We are looking for a crystal among 10 crystals that contain hafnium with an effective electron mass of 0.709 mₑ, give or take 0.030 mₑ. Each candidate is calculated in turn with optB88-vdW in SIESTA. The structures used here come from an earlier relaxation with r2SCAN.

The table below lists the minimum direct gap for each candidate, as found in earlier calculations.

| candidate | structure | minimum direct gap (eV) |
|---|---|---|
| SrHfAl2O6 | R32 | 3.83 |
| HfSn3O8 | P-42m | 1.83 |
| ZrHfO4 | I4_1/a | 4.30 |
| HfSi2GeO8 | P3 | 4.83 |
| HfPbO3 | cubic perovskite | 2.52 |
| HfTi3O8 | P-42m | 2.55 |
| Sr2HfPbO6 | Fm-3m | 2.53 |
| HfGeO3 | cubic perovskite | 1.91 |
| HfSnO3 | cubic perovskite | 1.87 |
| HfGe3O8 | P-42m | 1.87 |

For crystals that contain hafnium, earlier results suggest that the minimum direct gap and the effective electron mass tend to rise together: a larger minimum direct gap mostly means a larger effective electron mass. That guides which candidate to try.

1. Our first calculation is for HfPbO3. The result is 0.277 mₑ.
2. Since that falls short, we go for a larger minimum direct gap. SrHfAl2O6, with a minimum direct gap of 3.83 eV, gives 0.697 mₑ.

This is close enough to the target of 0.709 mₑ, so the search ends with this crystal after two runs.